## Biaxial strain in the (11-20) plane needed for the target volume per atom of TiSiC2 (P6_3mc)

We look for the biaxial strain in the (11-20) plane at which TiSiC2 (P6_3mc) has a volume per atom of 11.83 Å³, within 0.03 Å³. All runs use SCAN in VASP 6.6.1. Only the settings -1.6, -0.8, 0, +0.8 and +1.6 % are available for runs.

The first result, at -1.6 %, is 11.43 Å³. It is known that stretching a crystal usually gives it more volume. With the value too low, the next setting is -0.8 %, and it gives 11.55 Å³. A straight line through the last two results meets the target at about +1.07 %, so we run at the nearest available setting, +0.8 %, and get 11.82 Å³. That lies within tolerance of the target of 11.83 Å³. The search ends after three runs.